We want to find the pressure at which the lattice parameter c of BP (wurtzite) reaches 5.2390 Å, within 0.0040 Å. To answer this, we run PBEsol calculations in Quantum ESPRESSO. Keep in mind that runs are possible at 0, 2, 4 and 8 GPa and at no other settings.

The first run, at 0 GPa, gives 5.2748 Å.

We know that pressure usually shortens the lattice parameters. With the current value too high, this points to 4 GPa as the next setting, and the run there gives 5.2364 Å.

That lies close enough to the target of 5.2390 Å, and the search is complete after two runs.